This search uses PET-OMAD-S in UPET to find out at which share of Ru replaced by Rh the bulk modulus of Ru (fcc) comes to 297.6 GPa, within 3.0 GPa. Runs can be done only at 0, 25, 50, 75 and 100 %, and at no other settings.

At 0 %, the first result is 326.9 GPa.

Run one used an extreme setting, and its value was too high. That leaves settings on one side only, and 25 % comes next, giving 309.9 GPa.

The last two runs, joined by a straight line, suggest about 43 %. At 50 %, the nearest setting on offer, the result is 298.9 GPa.

This result is within tolerance, and the search is done.